## Mean nearest-neighbour distance of LiPS3 (C2/m) as a function of thickness of a film with (110) faces

The target is a mean nearest-neighbour distance of 2.1308 Å for LiPS3 (C2/m), to within 0.0007 Å. The setting varied is thickness of a film with (110) faces, and each run uses MACE-MPA-0 in MACE 0.3.16. Runs exist for 5.6, 11.3, 16.9 and 22.5 Å only.

The first run, at 16.9 Å, gives 2.1329 Å. The result exceeds the target. To find the direction, a second run follows at 22.5 Å and yields 2.1357 Å. The direction was wrong. At 11.3 Å, on the other side, the result is 2.1310 Å. The search is complete after three runs, since the result lies within the tolerance.